Goal: find the share of As replaced by P at which the refractive index of AlAs (zinc blende) reaches 3.03, within 0.01. We run PBE calculations in Quantum ESPRESSO. We can run the calculations only at 0, 25, 75 and 100 %.

At 75 % the calculation returns 2.91. Below target, direction unknown. Second run at 25 %: 3.03. The result falls within the tolerance, and the search ends.